**A search among films that contain bismuth for a chosen minimum direct gap**

Which of 16 films that contain bismuth has a minimum direct gap of 0.50 eV, within 0.09 eV? The minimum direct gap is calculated for one candidate at a time, with PBEsol in VASP. We start from earlier calculations. They give the following mean nearest-neighbour distance for the candidates.

| candidate | crystal structure | film | mean nearest-neighbour distance (Å) |
|---|---|---|---|
| Ba2TaBiO6(010) | C2/m | 9.0 Å | 2.1424 |
| Li3Bi(0001) | P6_3/mmc | 16.9 Å | 2.7223 |
| TiCoBi(110) | half-Heusler | 8.4 Å | 2.4004 |
| CdSnBiSb(11-20) | R3m | 4.7 Å | 2.7741 |
| Bi3SbTe4Se2(010) | Cm | 6.4 Å | 2.7662 |
| BiSbTe(11-20) | P3m1 | 6.6 Å | 2.9194 |
| CuBiSeO(100) | P4/nmm | 3.9 Å | 2.2231 |
| Bi3SbTe5Se(010) | Cm | 6.5 Å | 2.8366 |
| Al2Ga4BiSbP4(11-20) | – | 8 Å, Bi at the surface | 2.3921 |
| Ca4Bi2O(100) | I4/mmm | 4.7 Å | 2.6385 |
| Sc2BiSeBrO3(101) | – | 7 Å, Se at the surface | 2.1345 |
| ZnSnBi2(11-20) | R3m | 4.6 Å | 2.7460 |
| AgBiS2(11-20) | R-3m | 4.0 Å | 2.4124 |
| AlBiO3(11-20) | R3c | 5.4 Å | 1.8674 |
| Na6BiSb(11-20) | P-6m2 | 10.7 Å | 3.0859 |
| SrBi2O6(11-20) | P-31m | 5.6 Å | 2.0846 |

Among films that contain bismuth, a larger mean nearest-neighbour distance mostly goes with a smaller minimum direct gap. Earlier results show this. We use it to pick the next candidate.

The search begins with TiCoBi(110). It gives 0.26 eV.

That is too low. So a crystal with a smaller mean nearest-neighbour distance comes next: CuBiSeO(100), whose mean nearest-neighbour distance is 2.2231 Å. It gives 0.53 eV.

This is within the tolerance. It is the crystal we were looking for.